**Finding the biaxial strain in the (100) plane that gives ZnGeN2 (Pna2_1) a chosen band gap**

This example asks at which biaxial strain in the (100) plane the band gap of ZnGeN2 (Pna2_1) equals 1.754 eV, to within 0.007 eV. We answer it by calculations in VASP with PBE. Calculations are available only at the following settings: -1.5, -1, -0.5 and 0 %.

A first run at 0 % yields 1.617 eV. Since the first run already sat at one end of the range of settings and its value was too low, the remaining candidates all lie on one side of it. Of these, -0.5 % comes next, and it gives 1.683 eV. From a straight line through the two most recent results, the target lies at about -1.04 %. So the next run is at -1 %, the nearest available setting. It gives 1.730 eV. We are closer now, though not yet there, so we go on in the same direction to -1.5 %. This gives 1.753 eV. This lies close enough to the target, and we stop here.